Which of 11 crystals of three elements has a maximum zone-centre phonon frequency without LO shift of 780.43 cm⁻¹, within 20.00 cm⁻¹? The maximum zone-centre phonon frequency without LO shift is calculated with MACE-MPA-0 in MACE 0.3.16, one candidate at a time. The mean nearest-neighbour distance of each candidate is known from earlier calculations, as listed below.

| candidate | mean nearest-neighbour distance (Å) |
|---|---|
| Mg6ZnSe7 (R-3m) | 2.73 |
| MoSiGe (Cmmm) | 2.64 |
| Cu3AuSn4 (C2/m) | 2.64 |
| ThAl8Fe4 (I4/mmm) | 2.62 |
| TiTaAl2 (P4/mmm) | 2.81 |
| TaNb3P4 (Pm) | 2.44 |
| Hf5B4N (R-3m) | 2.39 |
| TaMoO4 (Cmmm) | 2.02 |
| B3PN2 (Imm2) | 1.68 |
| NaAlH4 (I-4m2) | 1.77 |
| Li2ZnSi3 (P3m1) | 2.51 |

The choice is guided by earlier results for crystals of three elements: where the mean nearest-neighbour distance is larger, the maximum zone-centre phonon frequency without LO shift is mostly lower.

Starting with MoSiGe gives 370.88 cm⁻¹. Too low. Turning to a smaller mean nearest-neighbour distance, the next candidate is Hf5B4N (2.39 Å), which gives 496.07 cm⁻¹. Drawing a straight line through the last two points suggests a mean nearest-neighbour distance of roughly 1.82 Å, so NaAlH4 (1.77 Å) is next. It gives 1806.27 cm⁻¹. Above target, so the search moves to a larger mean nearest-neighbour distance: TaMoO4 at 2.02 Å gives 776.57 cm⁻¹. That matches the target of 780.43 cm⁻¹, so this is the crystal the search was looking for. Total: four runs.